Finding the biaxial strain in the (111) plane that gives ZnO (rock salt) the strain normal to the plane we want

At which biaxial strain in the (111) plane does ZnO (rock salt) reach a strain normal to the plane of 1.5 %, within 0.2 %? We answer that by running PBE calculations in VASP. The runs are limited to -2, -1, +1 and +2 %, with nothing in between.

Starting at -1 %, we get 0.8 %. The value so far is too low, and we know that a crystal that is stretched in a plane usually gets thinner across it. That points us to -2 %, which gives 1.6 %.

That lands inside the tolerance around the target of 1.5 %, so we stop. For the record, interpolation between the runs puts exactly 1.5 % at about -1.88 %.